At what biaxial strain in the (001) plane does the mean nearest-neighbour distance of AlIn2SbP2 (I-4m2) come to 2.5647 Å within 0.0010 Å? I determined this with PBE calculations in VASP 6.6.1. The available runs cover -0.75, 0, +0.75 and +1.5 % and nothing in between.

At 0 % the result is 2.5561 Å. At this point the value was too low, and it is known that stretching a crystal usually moves its atoms apart. Following that, I tried +1.5 %, which gave 2.5687 Å. Drawing a straight line through the last two results puts the target at about +1.02 %. At +0.75 %, the nearest setting I can use, the result is 2.5623 Å. Neither +0.75 % nor +1.5 % gives a result within the tolerance, although these neighbouring settings bracket the target of 2.5647 Å. +0.75 % is the closer of the two, with 2.5623 Å. If the value changes linearly between them, the target lies at about +1.03 %.

For reference, here are all the runs from this entry, in the order they were made.

| strain (%) | mean nearest-neighbour distance (Å) |
|---|---|
| 0 | 2.5561 |
| 1.5 | 2.5687 |
| 0.75 | 2.5623 |